Dependence of the minimum optical phonon frequency of InP (wurtzite) on pressure

This section finds, by Vashishta calculations in LAMMPS 22 Jul 2025, the pressure at which the minimum optical phonon frequency of InP (wurtzite) comes within 0.60 cm⁻¹ of 76.65 cm⁻¹. Calculations are available only at 0, 0.5, 1 and 1.5 GPa.

The search begins at 0 GPa with a result of 78.57 cm⁻¹.

Run 1 was placed at a boundary setting and returned a value above the target. All remaining candidates lie on one side of it. The next run, at 1 GPa, returned 68.25 cm⁻¹.

Runs at 0 GPa and 1 GPa enclose the target. The intermediate setting 0.5 GPa gives 76.63 cm⁻¹.

This meets the target: at 0.5 GPa, the value is 76.63 cm⁻¹. The search took three runs.

Exactly 76.65 cm⁻¹ corresponds, by interpolation between the runs, to about 0.495 GPa.

The following table lists all runs, ordered by time of execution.

```
pressure (GPa)  min. optical phonon at Γ (cm⁻¹)
0                                         78.57
1                                         68.25
0.5                                       76.63
```